**Searching crystals of space group Cc that contain tellurium for a wanted density**

Which of 13 crystals of space group Cc that contain tellurium has a density of 5.09 g/cm³, within 0.06 g/cm³? To find out, we run PET-OMat-S calculations in UPET, one candidate per run.

Already known for each candidate is its mean atomic mass, shown below.

| candidate | mean atomic mass (u) |
|---|---|
| Cd4Te3Se | 113.9 |
| InSbTe3 | 123.9 |
| Cu2SnTe3 | 104.8 |
| ZnCdHgTe3 | 126.9 |
| P2Te2O9 | 35.5 |
| Cu2GeTe3 | 97.1 |
| InCuTeS | 84.5 |
| AlAgTeSe | 85.4 |
| MgCd3Te4 | 109.0 |
| CdAg2SnTe3S | 107.7 |
| MgZnTeSe | 74.1 |
| Ga2Te3 | 104.4 |
| Cd3TeSeS | 96.0 |

Because earlier results for crystals of space group Cc that contain tellurium show a higher mean atomic mass mostly paired with a higher density, the mean atomic mass guides which candidate to try.

We start with InSbTe3, whose density comes out as 5.34 g/cm³. The result exceeds the target, and the search turns to a lower mean atomic mass. The choice is MgCd3Te4, at 109.0 u, which yields 5.05 g/cm³. So the search is over, since this crystal is the one being looked for.